For HfReSe2S2 (P-6m2), the biaxial strain in the (0001) plane is sought at which the in-plane stress equals 2.925 GPa within a tolerance of 0.500 GPa. The in-plane stress is calculated with PBE+D3(BJ) using VASP 6.6.1. Calculations are available only at -2.4, -1.2, +1.2 and +2.4 %.

Starting at +2.4 %, the calculation gives 5.048 GPa. So far the result is too high. It is known that more stretching needs more tensile stress. The search therefore moves to -1.2 %, and the result there is -2.683 GPa. A linear estimate from the last two runs places the target at about +1.4 %. The run is made at +1.2 %, the nearest available setting, and gives 2.635 GPa. The result meets the target of 2.925 GPa within the tolerance, so the search stops after three runs.